Among 8 crystals with the zinc-blende structure that contain selenium, we looked for a lattice parameter a of 5.942 Å, within 0.040 Å. The lattice parameter a was computed with PBE in GPAW for one candidate at a time. Below, the candidates are listed with their known mean atomic mass.

```
candidate  mean atomic mass (u)
MgSe                       51.6
HgSe                      139.8
BeSe                       44.0
CdSe                       95.7
PbSe                      143.1
SnSe                       98.8
AgSe                       93.4
ZnSe                       72.2
```

We guided the choice by a trend seen in earlier results for crystals with the zinc-blende structure that contain selenium. Those with a higher mean atomic mass mostly show a larger lattice parameter a.

CdSe was calculated first. It gives 6.184 Å. The value is too high. The next candidate, AgSe, has a lower mean atomic mass of 93.4 u and gives 5.961 Å. This crystal meets the target of 5.942 Å, and the search ends.